## Searching among crystals of two elements for a given maximum zone-centre phonon frequency without LO shift

The task is to find, among 15 crystals of two elements, a crystal whose maximum zone-centre phonon frequency without LO shift is 673 cm⁻¹ within 10 cm⁻¹. Each candidate is calculated in turn with TPSS, using VASP 6.6.1.

The following table lists the mean nearest-neighbour distance of the candidates, as found in earlier calculations.

| candidate | structure | mean nearest-neighbour distance (Å) |
|---|---|---|
| CdAg | CsCl type | 2.895 |
| GaN | wurtzite | 1.960 |
| HgS | zinc blende | 2.603 |
| Al2Pd | antifluorite | 2.561 |
| PbSe | rock salt | 3.099 |
| Hg2Sn | antifluorite | 3.027 |
| LaSn3 | Cu3Au type | 3.377 |
| CeN | rock salt | 2.517 |
| SiSn | R-3m | 2.487 |
| CdS | zinc blende | 2.570 |
| GaSb | zinc blende | 2.673 |
| AlNi | CsCl type | 2.485 |
| InAs | zinc blende | 2.669 |
| CdO | rock salt | 2.371 |
| CdSe | wurtzite | 2.683 |

Among crystals of two elements, a larger mean nearest-neighbour distance has mostly gone with a lower maximum zone-centre phonon frequency without LO shift in earlier results, and this guides which candidate to try.

Starting with Al2Pd, the calculation gives 279 cm⁻¹. The target has not been reached, and so the next choice is GaN, with a smaller mean nearest-neighbour distance (1.960 Å). This gives 675 cm⁻¹. That matches the target of 673 cm⁻¹, so this crystal is the one sought.